### Mg2TiSiO6 (R3): finding the strain along [0001] under uniaxial stress that gives the wanted minimum optical phonon frequency

At what strain along [0001] under uniaxial stress does Mg2TiSiO6 (R3) get a minimum optical phonon frequency of 222.22 cm⁻¹, within 0.90 cm⁻¹? Calculations with PBE in the unnamed plane-wave code answer that. Settings other than 0, +1, +2 and +3 % could not be run, so only those values are covered.

Starting at 0 %, the result is 227.64 cm⁻¹. With the first run at the end of the range already too high, the search could only move one way. Running +1 % gave 222.36 cm⁻¹. That is within tolerance of the target, so the search stops here.